At which strain along [001] under uniaxial stress does the effective hole mass of Ta3SbO10 (Pmm2) come to 1.8 mₑ, within 0.1 mₑ? We find out with PBEsol in VASP 6.6.1. Only a fixed set of settings is available: -1.2, 0, +1.2 and +2.4 %.

We start at 0 %. The result is 2.1 mₑ. This is above the target. We do not yet know the direction, so a second run at +2.4 % follows. It yields 2.3 mₑ.

The last step goes the wrong way. We turn to −1.2 %, on the other side. It gives 1.9 mₑ. This meets the target of 1.8 mₑ. The search ends.